**Screening crystals that contain oxygen for a target minimum direct gap**

Among 13 crystals that contain oxygen, one with a minimum direct gap of 2.108 eV within 0.100 eV is sought. PBEsol calculations in Quantum ESPRESSO, one candidate at a time.

Known formation energies of the candidates, taken from earlier calculations, are listed below.

| candidate | structure | formation energy (eV/atom) |
|---|---|---|
| KCuO | I4/mmm | -0.99 |
| Ca2ZrHfO6 | Fm-3m | -3.27 |
| BaNbNO2 | P4mm | -2.35 |
| CaZnCd2O4 | P3m1 | -1.54 |
| MgHfO3 | I4/mcm | -2.95 |
| TiO2 | P4_2/mnm | -3.14 |
| HfSiGeSnO8 | I-4m2 | -2.42 |
| ZnBe3O4 | Amm2 | -2.37 |
| TiC2O6 | C2 | -1.71 |
| SrZrO3 | Cmcm | -3.40 |
| Zn2Ga2O5 | P6_3/mmc | -1.69 |
| Ga2CuAuO4 | P-6m2 | -1.30 |
| Sc2TaNbO8 | P2 | -3.23 |

Among crystals that contain oxygen, those with a higher formation energy have mostly had a smaller minimum direct gap in earlier results, which guides the search.

The first candidate, Ca2ZrHfO6, gives 3.490 eV.

The result is too high, which points to a higher formation energy. The next candidate is therefore BaNbNO2, with a formation energy of -2.35 eV/atom, and it gives 1.183 eV.

The last two results, joined linearly, point to a formation energy of about -2.72 eV/atom. Of those left, MgHfO3 is closest (-2.95 eV/atom). Result 2.071 eV.

Match found after three runs: this crystal meets 2.108 eV within tolerance.